**Finding the strain along [11-20] under uniaxial stress that gives CdCN2 (R-3m) the wanted maximum zone-centre phonon frequency without LO shift**

At what strain along [11-20] under uniaxial stress does the maximum zone-centre phonon frequency without LO shift of CdCN2 (R-3m) come to 2037.03 cm⁻¹, to within 0.50 cm⁻¹? I looked for it with r2SCAN, run in the unnamed plane-wave code. The runs are limited to -1.5, -0.75, 0, +0.75 and +1.5 %.

At 0 %, the first result is 2041.76 cm⁻¹. That lies above the target. A second run at -0.75 % was needed to find the direction. It gives 2044.07 cm⁻¹. A straight line through the last two runs reaches the target at about +1.54 %. The nearest available setting is +1.5 %, which gives 2037.23 cm⁻¹. That is within the tolerance, so the search stops here.